## A target Debye temperature among crystals of space group R3c

Which of 13 crystals of space group R3c has a Debye temperature of 383.4 K, within 10.0 K? To find out, we run PBEsol calculations in the unnamed plane-wave code, one candidate per run.

Here is the mean atomic mass of each candidate, which is already known:

```
candidate  mean atomic mass (u)
CdTiO3                    41.65
InBiS3                    84.00
GdGaO3                    54.99
TiCrO3                    29.57
ZnSiO3                    28.29
RuSbO3                    54.17
NaTaO3                    50.39
LiTaSe3                   84.96
LuYO3                     62.37
HfCdO3                    67.78
ZnSnO3                    46.42
LiNbO3                    29.57
NaNbO3                    32.78
```

Going by earlier results for crystals of space group R3c, those whose mean atomic mass is higher mostly have a Debye temperature that is lower. That steers the next pick.

1. Starting with ZnSnO3, we get a Debye temperature of 497.2 K.
2. The value is too high. A crystal with a higher mean atomic mass is taken next, LuYO3 (62.37 u), and gives 420.1 K.
3. If the change between the last two results were linear, the target would sit at a mean atomic mass of about 69.96 u. Among those left, HfCdO3 is closest at 67.78 u. It gives 414.2 K.
4. The result exceeds the target, and the search turns to a higher mean atomic mass. The choice is InBiS3, at 84.00 u, which yields 193.1 K.

Between 67.78 u and 84.00 u: that's the mean atomic mass the wanted crystal should have, judging by the results and the rule we followed. Unfortunately, none of the untried candidates has a mean atomic mass in that interval, so there's nothing left to pick. Of the four runs we made, the one that got nearest was for HfCdO3, at 414.2 K.